In this section, the share of Sb replaced by As was sought at which the lattice parameter b of Al2GaInSb4 (Pm) reached 4.2688 Å to within 0.0100 Å. The runs were made with PBEsol in VASP. Only the settings 0, 25, 50 and 75 % were open to calculation.

At 0 %, the first calculation yielded 4.4236 Å. The first run used the extreme setting at one end of the available range, and its value was already too high. Only settings on one side of it could therefore bring the value down, and the next run used 25 %, which gave 4.3538 Å. A straight line through the two most recent runs met the target at roughly 55 %. Since 50 % was the nearest available setting, it was taken next. It gave 4.2662 Å. Since the value was within the tolerance, the search concluded, having required three runs in all.